At what strain along [100] under uniaxial stress does the volume per atom of Ba2ZrTiO6 (Pmm2) come to 14.349 Å³, within 0.010 Å³? To answer this, we ran calculations with PET-OMat-S in UPET 0.3.1 at a sequence of settings. Only the settings -1.6, -0.8, 0, +0.8 and +1.6 % were available for runs, and no values between them have been computed.

The search opened with a run at 0 %, which gave 14.374 Å³. Since stretching a crystal usually gives it more volume, and the value found so far was too high, the search shifted to -1.6 %, where the result was 14.272 Å³. The results at -1.6 % and 0 % lie on either side of the target, so we continued at -0.8 %, between them, obtaining 14.319 Å³. The search ended without a setting that meets the tolerance. The target of 14.349 Å³ lies between the results for the neighbouring settings -0.8 % and 0 %, but neither comes close enough, and the nearer of the two is 0 % with 14.374 Å³. A straight line between the two results reaches the target at about -0.36 %.